Question: which of 10 mercury-doped crystals has a change in volume per atom of 1.42 %, within 0.07 %? The change in volume per atom is calculated for one candidate at a time with PBEsol in the unnamed code.

Below are the candidates with their distance to the site's neighbours, obtained in earlier calculations.

| candidate | crystal structure | defect | mean distance to neighbours (Å) |
|---|---|---|---|
| ZnS | P6_3mc | Hg-doped, cell of 32 atoms | 2.4892 |
| Ga3AlAs4 | Pm-3m | Hg-doped, cell of 32 atoms | 2.7704 |
| NbAl3 | I4/mmm | Hg-doped, cell of 36 atoms | 2.8514 |
| InAgSe2 | P4/nmm | Hg-doped, cell of 32 atoms | 2.8736 |
| ScGaIn2O6 | R3 | Hg-doped, cell of 40 atoms | 2.3102 |
| AlGaO3 | R-3 | Hg-doped, cell of 40 atoms | 2.2256 |
| Ga3InCu4O8 | P2/m | Hg-doped, cell of 32 atoms | 2.0996 |
| Al3Ni2 | P-3m1 | Hg-doped, cell of 30 atoms | 2.7310 |
| TaAl3 | I4/mmm | Hg-doped, cell of 36 atoms | 2.8542 |
| InMo6As | Pm-3 | Hg-doped, cell of 32 atoms | 2.7998 |

Among mercury-doped crystals, a larger distance to the site's neighbours has mostly gone with a smaller change in volume per atom in earlier results, and the search uses this as a guide.

Hg-doped ZnS was calculated first and gives 1.77 %. With the result too high, the search moves to Hg-doped Al3Ni2, whose distance to the site's neighbours is 2.7310 Å, a larger value. It yields 1.45 %. That matches the target of 1.42 %, and the search ends after two runs.